This search looks for a crystal with a minimum direct gap of 0.182 eV, within 0.040 eV, among 8 crystals of space group R3m. Each candidate in turn gets a PBE+D3(BJ) calculation in CP2K. A relaxation with PBE precedes these calculations and supplies the crystal structures.

We already know the mean atomic mass of each candidate. The values follow.

| candidate | mean atomic mass (u) |
|---|---|
| AlGa3In3P7 | 56.96 |
| Al3In4P7 | 54.07 |
| GaAlSb2 | 85.06 |
| Al6GaAs7 | 54.00 |
| InGaZnO4 | 44.85 |
| Al4Ga3As7 | 60.11 |
| Ga2In3AsP4 | 68.27 |
| Al2O3 | 20.39 |

The choice follows a trend in earlier results for crystals of space group R3m: where the mean atomic mass is higher, the minimum direct gap is mostly smaller.

The search begins with Al4Ga3As7. Its minimum direct gap comes out at 0.751 eV. The result lies above the target. We move to a higher mean atomic mass and take Ga2In3AsP4 (68.27 u), which yields 0.277 eV. Since the value is too high, the next choice is GaAlSb2, with a higher mean atomic mass of 85.06 u. The calculation returns 0.189 eV. The search therefore ends with this crystal as the one sought.